## Finding the pressure at which InCuAg2 (P3m1) reaches a target density

We look for the pressure at which InCuAg2 (P3m1) has a density of 10.445 g/cm³. A difference of 0.060 g/cm³ is allowed. The runs use WC in SIESTA 5.4.2. We can only run the calculation at 0, 4, 8, 12 and 16 GPa. No other settings are available.

The first run, at 0 GPa, gives 9.508 g/cm³.

The last run gives a value that is too low. The next setting follows from the fact that pressure raises the density. It is 8 GPa, and it gives 10.172 g/cm³.

A straight line through the last two runs reaches the target at about 11.3 GPa. The nearest available setting is 12 GPa. It gives 10.441 g/cm³.

That is within the tolerance, so the search stops here.